This section finds, by PBE calculations in GPAW 26.7.0, the biaxial strain in its plane at which the band gap of ZnCdCl4 (single layer) comes within 0.005 eV of 4.035 eV. Calculations are available only at 0, +0.5, +1 and +2 %.

The search begins at +1 % with a result of 3.986 eV.

Below target, direction unknown. A second run at +0.5 % gives 4.013 eV.

By a linear estimate from the two latest runs, the target lies at about +0.09 %. The run is made at 0 %, the nearest possible setting, and gives 4.037 eV.

This is within the tolerance of the target, and the search ends.